Among 13 crystals of space group P-4m2 that contain oxygen, we looked for one with a band gap of 2.43 eV, within 0.10 eV. The band gap was calculated with PBE in the unnamed code, candidate by candidate. The volume per atom of every candidate was already known from earlier calculations. Here they are.

```
candidate,volume per atom (Å³)
ZnCdO2,14.428
ScTaO4,10.801
ZnSnO2,15.743
YNbS2O2,16.844
YTaO4,11.675
Zr2HfTiO8,11.173
MgZnO2,12.247
HfSn3O8,11.805
ZnCuO2,12.036
Zr3HfO8,11.508
Hf3GeO8,11.215
LaTaO4,12.796
HfTi3O8,10.489
```

We relied on a trend seen in crystals of space group P-4m2 that contain oxygen. Where the volume per atom was larger, the band gap was mostly smaller. The next candidate was picked on that basis.

We started with ZnSnO2. It gave 0.00 eV. Below the target. A crystal with a smaller volume per atom was needed. We took ZnCuO2 (12.036 Å³), which gave 0.00 eV. The value fell short, so we moved to a smaller volume per atom. HfTi3O8, at 10.489 Å³, gave 2.42 eV. That was within the tolerance, so this crystal was the one sought. No more crystals were tried.